## GaW3 (Pm-3n): setting the lattice parameter a by share of W replaced by Nb

We want to know at what share of W replaced by Nb the lattice parameter a of GaW3 (Pm-3n) comes to 5.095 Å, give or take 0.009 Å. To find out, we run SevenNet-l3i5 in SevenNet. You can pick from 0, 16.7, 50, 83.3 and 100 %, and no other settings are possible for the runs.

We start at 0 % and get 5.025 Å. The first run, at the outermost setting, gave a value that is too low. With that, the search can only move in one direction. Next comes 16.7 %, with a result of 5.048 Å. Fitting a straight line to the last two points gives about 51 %. The closest setting we can use is 50 %, with a result of 5.100 Å. That falls within the tolerance, so the search is finished.

The following table gives each run mentioned so far, in the order in which it was made.

| share replaced (%) | a (Å) |
|---|---|
| 0 | 5.025 |
| 16.7 | 5.048 |
| 50 | 5.100 |